Which of 10 films with (100) faces has an electron affinity of 3.994 eV, within 0.080 eV? The electron affinity is calculated for one candidate at a time, with PBE in Quantum ESPRESSO. The band gap of every candidate is known from earlier calculations. It is listed in the following table.

```
candidate       crystal structure                     film  band gap (eV)
VPO4(100)                     I-4                   10.5 Å           0.47
LaCuSO(100)                P4/nmm                    6.0 Å           0.89
BaSrZr2O6(100)              I-42m                    8.8 Å           3.58
NbSi2BiO8(100)              I-4m2                   10.3 Å           1.81
Pb5Te4Se(100)                C2/m                   13.2 Å           0.90
ScAlGa2O6(100)                  –  12 Å, Sc at the surface           3.35
ZnAs(100)                    Pbca                    8.6 Å           0.79
Cd3TeSeS(100)                Imm2                    6.6 Å           1.20
ScGaO3(100)                  Pnma                    8.1 Å           2.47
MgZnO2(100)                Pmn2_1                    6.6 Å           2.22
```

For films with (100) faces, earlier results link a larger band gap with a smaller electron affinity in most cases. The choice of the next candidate followed this rule. The search begins with BaSrZr2O6(100), which gives 2.147 eV. This lies below the target. A smaller band gap is needed. NbSi2BiO8(100) has 1.81 eV and gives 4.774 eV. From the last two results, a linear estimate gives a band gap of about 2.34 eV. The next candidate is MgZnO2(100), with 2.22 eV. It gives 3.555 eV. Of the values computed in three runs, the one for MgZnO2(100) (3.555 eV) came closest. By those results and the search rule, the wanted crystal should have a band gap between 1.81 eV and 2.22 eV. No untried candidate falls there, so the search ends without a result.